## Matching a set volume per atom within crystals that contain aluminium

Among 14 crystals that contain aluminium, one with a volume per atom within 0.900 Å³ of 18.651 Å³ is sought. Calculations with BLYP in VASP 6.6.1 are run for one candidate at a time.

Known values of mean atomic mass for all candidates are listed here.

```
candidate,structure,mean atomic mass (u)
AlRu,CsCl type,64.0
HfAl3,I4/mmm,64.9
NbAl,P4/mmm,59.9
Al10WMo,P321,45.8
AlSb,wurtzite,74.4
Al3BiO6,R3,38.6
Al5W,P6_322,53.1
Zr2AlC,P6_3/mmc,55.4
Al4Ni,R-3m,33.3
AlB2Sb3,P3m1,69.0
Al3InO6,R3,29.2
AlSb,zinc blende,74.4
Al3GaO6,R3,24.7
YScAlN3,Imm2,33.8
```

Earlier results for crystals that contain aluminium show that those with a higher mean atomic mass mostly have a larger volume per atom. This guides the choice of candidates.

A first calculation for AlB2Sb3 yields a volume per atom of 23.267 Å³.

Too high. The search turns to NbAl, whose mean atomic mass of 59.9 u is lower, and finds 17.441 Å³.

Following a straight line through the previous two results, a mean atomic mass of about 61.8 u should hit the target. The candidate nearest to that is AlRu (64.0 u), giving 14.057 Å³.

The result for AlRu moved away from the target, against the rule of thumb, so mean atomic mass is not all that counts. The search goes on. With the result too low, HfAl3 follows, having a higher mean atomic mass of 64.9 u. It gives 17.967 Å³.

This is the crystal that was looked for, so the search ends here.